The task is to find, among 10 crystals that contain indium, a crystal with a maximum zone-centre phonon frequency without LO shift of 285.06 cm⁻¹, within 20.00 cm⁻¹. Candidates are calculated one at a time with PBE+D3(BJ) in CP2K. The table below gives the known mean atomic mass of each candidate.

| candidate | structure | mean atomic mass (u) |
|---|---|---|
| GaInCu2O4 | P-3m1 | 47.0 |
| LiInO2 | R-3m | 38.4 |
| AlInSbAs | P3m1 | 84.6 |
| InAs | zinc blende | 94.9 |
| InBSbP | R3m | 69.6 |
| In4As3P | I-42m | 89.4 |
| Al3In | I4/mmm | 48.9 |
| InN | wurtzite | 64.4 |
| AlInP2 | P-4m2 | 50.9 |
| In2SeS | P-6m2 | 85.2 |

Earlier results for crystals that contain indium show that a higher mean atomic mass mostly comes with a lower maximum zone-centre phonon frequency without LO shift. This trend guides the choice of candidates.

The first candidate is LiInO2, with a calculated maximum zone-centre phonon frequency without LO shift of 478.16 cm⁻¹.

The result is too high. The next candidate, InN, has a higher mean atomic mass (64.4 u) and gives 553.65 cm⁻¹.

For InN, the result departed from the target, in contrast to the expected trend. This shows that the mean atomic mass alone does not decide the result. The search continues. With the result too high, the search turns to a higher mean atomic mass. InAs, with 94.9 u, gives 210.63 cm⁻¹.

A straight line through the last two results puts the target at a mean atomic mass of about 88.3 u. Of the remaining candidates, In4As3P comes nearest (89.4 u) and gives 302.71 cm⁻¹.

At 302.71 cm⁻¹, the result for In4As3P meets the target. In total, four runs were made.